Using VASP 6.6.1 with r2SCAN, I searched for the share of Ge replaced by Si at which the volume per atom of Ge5Sn3 (Cm) comes to 26.5 Å³, within 0.1 Å³. For this check, the available settings are 0, 40, 60, 80 and 100 %, so the answer has to come from one of those.

Run 1 at 60 % comes out at 26.0 Å³.

Below target. To see which way to go, the next run is at 0 %, with 27.4 Å³.

Drawing a straight line through the last two results puts the target near 39 %. I ran the nearest setting, 40 %, and got 26.5 Å³.

That is within the tolerance, so the search stops here.